Which of 11 crystals that contain zinc has a volume per atom of 24.88 Å³, within 0.50 Å³? To find out, we run vdW-DF-C09 calculations in SIESTA, one candidate per run. Each candidate comes with a known mean atomic mass:

```
candidate      structure  mean atomic mass (u)
ZnAg2GeTe2Se2         P1                 95.86
Ca4ZnCdN4           Cmmm                 39.41
Zn3TeSe2           I-4m2                 80.28
MgZn2O3            I-4m2                 33.84
MgZn5O6             P3m1                 37.27
Mg3ZnGe2O8          R-3m                 29.40
ZnMoO4              C2/c                 37.55
Sr3CaZn2W2O12         P1                 49.67
Zn2CuO3             P3m1                 40.38
ZnSnO3               R3m                 46.42
LaZn           CsCl type                102.14
```

Because earlier results for crystals that contain zinc show a higher mean atomic mass mostly paired with a larger volume per atom, the mean atomic mass guides which candidate to try. Our first calculation is for MgZn2O3, which comes to 11.96 Å³. This undershoots. The search turns to Zn3TeSe2, whose mean atomic mass is higher at 80.28 u. The result is 25.02 Å³. That matches 24.88 Å³, so the search ends here after two runs.